Selection by effective electron mass among crystals that contain sulfur

Which of 9 crystals that contain sulfur has an effective electron mass of 0.557 mₑ, within 0.010 mₑ? To answer this, the effective electron mass is computed for each candidate in turn, with PBE+D3 in CP2K. These calculations used structures relaxed in advance with PBE+D3(BJ).

The candidates and their minimum direct gaps, taken from earlier calculations, are as follows.

```
candidate	structure	minimum direct gap (eV)
Ga3InS4	P3m1	1.181
In6Se5S	Cm	0.323
In2SeS	R3m	0.463
SiS2	P2_1/c	3.132
Bi2Sb2Te2Se3S	Pm	0.527
Ag2SO4	Fddd	1.442
Sb4Te3S3	Cm	0.588
Sn4Se7S	Pm	0.549
SnS2	CdI2 type	1.627
```

For crystals that contain sulfur, a larger minimum direct gap has in earlier results usually been accompanied by a larger effective electron mass. The next candidate was selected accordingly. The first calculation, for Sn4Se7S, yields an effective electron mass of 0.277 mₑ. The value falls short of the target. The next candidate therefore has a larger minimum direct gap: SnS2, at 1.627 eV, which gives 0.381 mₑ. The result lies below the target, so SiS2, whose minimum direct gap is larger at 3.132 eV, is calculated next. It yields 0.554 mₑ. With a value of 0.554 mₑ, SiS2 meets the target of 0.557 mₑ. The search required three runs.